The task is to find the biaxial strain in the (0001) plane at which YAlN2 (P3m1) has a density of 4.370 g/cm³, within 0.005 g/cm³. I use PBEsol in VASP 6.6.1 for the calculations. For this exercise, runs are possible at -2.4, -1.6, -0.8 and 0 % only.

I start at 0 % and get 4.267 g/cm³. The value so far is too low. Since stretching a crystal usually lowers its density, I know which side to search on, and I try -1.6 % next. It gives 4.333 g/cm³. According to a linear estimate from the last two runs, about -2.50 % should hit the target. The nearest available choice is -2.4 %. It yields 4.373 g/cm³. Close enough: the search finishes here, after three runs in total.